### Matching a wanted density for Si3SnO8 (C2/m) by adjusting the biaxial strain in the (010) plane

Find the biaxial strain in the (010) plane for which the density of Si3SnO8 (C2/m) is 5.253 g/cm³, to within 0.010 g/cm³. The density comes from PBEsol calculations in VASP. The available settings are -2, -1, 0, +1 and +2 %. There are no runs at any other setting.

Starting point: −2 %, which gives 5.324 g/cm³. The value so far is too high. Since stretching a crystal usually lowers its density, the next setting to try is −1 %, on the side that this points to. It gives 5.251 g/cm³. That is within the tolerance, so the search stops here.